Searching among crystals that contain germanium for a given density

The problem is to find which of 9 crystals that contain germanium has a density of 7.3 g/cm³, within 0.1 g/cm³. The density is calculated with SevenNet-0 in SevenNet, for one candidate at a time. We have at our disposal the mean atomic mass of each candidate, listed in the table below.

| candidate | structure | mean atomic mass (u) |
|---|---|---|
| SiGe5N8 | Pm | 36 |
| LaNbSiGeO8 | I-4m2 | 38 |
| ZrSiGe2O8 | C2/m | 33 |
| EuIr2Ge2 | I4/mmm | 136 |
| SiGe6Pb | Amm2 | 84 |
| Ge3TeSeS | P3m1 | 76 |
| SrAlGeH | P3m1 | 47 |
| InGe2SbTe5 | Cm | 113 |
| ScRhGe | P-62m | 73 |

Earlier results for crystals that contain germanium show that those with a higher mean atomic mass mostly have a higher density as well. This guides the choice of the next candidate. We begin with SiGe5N8, for which the calculation gives 4.8 g/cm³. The value lies below the target, which points to a crystal with a higher mean atomic mass. For ScRhGe, with 73 u, the result is 7.3 g/cm³. This crystal is therefore the one sought, and the search ends here.